The task is to find, among 12 crystals that contain indium, a crystal with an effective electron mass of 2.475 mₑ within 0.020 mₑ. We calculate one candidate after another with mBJ, using VASP. For the geometry, we rely on a prior relaxation with PBE.

From earlier calculations, I already know the band gap of every candidate:

| candidate | structure | band gap (eV) |
|---|---|---|
| YScIn2N4 | P-1 | 1.867 |
| YIn2N3 | Immm | 1.281 |
| In4AsP3 | Cc | 1.145 |
| AlInO3 | R32 | 4.120 |
| In6P5N | C222 | 0.808 |
| CsInTeSe | Fmmm | 2.131 |
| ZnIn6SiN8 | P3m1 | 0.686 |
| Sc3InO6 | R3 | 5.566 |
| Li2GaInO4 | C222_1 | 4.278 |
| AlGaIn2O6 | R3 | 3.808 |
| YScIn2N4 | Pmm2 | 2.248 |
| ScInO3 | Cm | 4.003 |

Earlier results for crystals that contain indium show that those with a larger band gap mostly have a larger effective electron mass. I use this to guide the choice. We start with AlGaIn2O6, whose effective electron mass comes out at 0.314 mₑ. Because the result is too low, we move to a larger band gap and choose Sc3InO6 (5.566 eV). Its result is 2.485 mₑ. That is close enough to 2.475 mₑ, and the search ends with this crystal.